The task is to pick, from 11 aluminium-doped crystals, a crystal whose maximum gap near the Fermi level is 0.944 eV, give or take 0.040 eV. Each candidate is calculated in turn with PBE+D3(BJ), using VASP 6.6.1. Here are the candidates together with their distances to the site's neighbours, taken from earlier calculations.

| candidate | crystal structure | defect | mean distance to neighbours (Å) |
|---|---|---|---|
| GaIn3S4 | P3m1 | Al-doped, cell of 32 atoms | 2.399 |
| WMoSe4 | P-6m2 | Al-doped, cell of 24 atoms | 2.529 |
| MoSe2 | P6_3/mmc | Al-doped, +3% biaxial strain in the (0001) plane, cell of 24 atoms | 2.552 |
| MgZnO2 | Pmma | Al-doped, cell of 32 atoms | 1.893 |
| Ga3InTeSe3 | P3m1 | Al-doped, cell of 32 atoms | 2.474 |
| CdMoTeO6 | P-42_1m | Al-doped, cell of 36 atoms | 1.840 |
| Hg2SiO4 | Fddd | Al-doped, cell of 28 atoms | 1.780 |
| In4Se3S | P3m1 | Al-doped, cell of 32 atoms | 2.425 |
| GaInSe2 | P3m1 | Al-doped, cell of 32 atoms | 2.516 |
| SnS2 | CdI2 type | Al-doped, −1.2% biaxial strain in the (0001) plane, cell of 27 atoms | 2.448 |
| ZnSiN2 | R3m | Al-doped, +0.8% biaxial strain in the (0001) plane, cell of 28 atoms | 1.868 |

Earlier calculations on aluminium-doped crystals show a trend that guides our choice: crystals of this kind with a larger distance to the site's neighbours mostly have a smaller maximum gap near the Fermi level.

We begin the search with Al-doped In4Se3S. The result is 0.446 eV. Since the value is too low, a crystal with a smaller distance to the site's neighbours is chosen next. This is Al-doped GaIn3S4, with 2.399 Å, and it gives 0.946 eV. We can stop here: this crystal meets the target of 0.944 eV.